On the strain along [0001] under uniaxial stress required for a given volume per atom of MgCdSn2O6 (R3)

The question considered here is which strain along [0001] under uniaxial stress gives MgCdSn2O6 (R3) a volume per atom of 12.13 Å³, to within 0.02 Å³. It is answered with PBEsol calculations carried out in VASP 6.6.1. The set of settings at which calculations were possible is limited to 0, +1.5, +3 and +4.5 %.

Calculated at +3 %, the value is 12.35 Å³. The search has so far produced a value that is too high. As stretching a crystal usually gives it more volume, the next run is made at +1.5 %, which returns 12.24 Å³.

A straight line through the preceding two runs meets the target at approximately 0.0 %. Since 0 % is the nearest setting available, the calculation is made there, giving 12.13 Å³. With this result inside the tolerance, the search is complete after three runs.